Among 11 crystals of space group P3m1 that contain selenium, we looked for a band gap of 0.33 eV, within 0.06 eV. The band gap was computed with PBEsol+D3(BJ) in GPAW for one candidate at a time.

We list below the volume per atom of each candidate. The values come from earlier calculations.

| candidate | volume per atom (Å³) |
|---|---|
| Zn4TeSe3 | 22.9 |
| Cd3Te2Se | 30.7 |
| Ga8Te2Se3S3 | 23.3 |
| Ga8Se5S3 | 22.2 |
| BeCd3TeSe3 | 25.6 |
| MgCd3TeSe3 | 28.2 |
| Hg4TeSe3 | 29.4 |
| CaZn2SeS2 | 22.9 |
| Zn2CdSeS2 | 21.4 |
| Zn3BeSe4 | 20.4 |
| Ga4TeSeS2 | 22.9 |

We guided the choice by a trend seen in earlier results for crystals of space group P3m1 that contain selenium. Those with a larger volume per atom mostly show a smaller band gap.

The first candidate is Ga8Se5S3. Its band gap is 0.94 eV. The result exceeds the target. BeCd3TeSe3, with its larger volume per atom of 25.6 Å³, gives 0.86 eV. The value is too high. The next candidate, MgCd3TeSe3, has a larger volume per atom of 28.2 Å³ and gives 0.68 eV. To lower the result, we chose Cd3Te2Se, whose volume per atom is larger (30.7 Å³). This gives 0.31 eV. This crystal meets the target of 0.33 eV, and the search ends.